For SiC (zinc blende) I look for the strain along [111] under uniaxial stress at which the density comes to 3.069 g/cm³, within 0.006 g/cm³, using vdW-DF-cx calculations in SIESTA. For this question I work with the settings 0, +1.5, +3 and +4.5 % only, because those are the ones at which a run can be done.

The first run, at +1.5 %, gives 3.106 g/cm³. The current result is too high. I use the fact that stretching a crystal usually lowers its density, so +4.5 % is the natural next step. It gives 3.029 g/cm³. If the value changed linearly, the target would be reached at about +2.9 %. The closest available setting is +3 %. It gives 3.067 g/cm³. The result lies within the tolerance of the target, so I am done after three runs.